Searching crystals of space group P3m1 for a target minimum direct gap

The question here is which of 9 crystals of space group P3m1 has a minimum direct gap of 1.2 eV, to within 0.2 eV. We calculate the minimum direct gap for one candidate at a time with PBE0 in VASP. The geometries used here come from an earlier relaxation with LDA.

The table below gives the mean atomic mass of each candidate, which is already known.

```
candidate  mean atomic mass (u)
Ga3AsP2                      58
YAlO3                        33
Al3AsP2                      36
Si2Ge                        43
GaInN2                       53
ZnHgSe2                     106
In3AsP2                      80
InBN2                        38
LaYO3                        55
```

Previous results for crystals of space group P3m1 point to a trend: a higher mean atomic mass mostly comes with a smaller minimum direct gap. The search follows this trend.

The search begins with Ga3AsP2, giving 3.0 eV. Too high, then, so we look for a higher mean atomic mass and pick In3AsP2 (80 u). The result is 1.9 eV. Since the value is too high, a crystal with a higher mean atomic mass comes next. That is ZnHgSe2, at 106 u, and it yields 1.1 eV. That matches the target of 1.2 eV, and the search stops after three runs.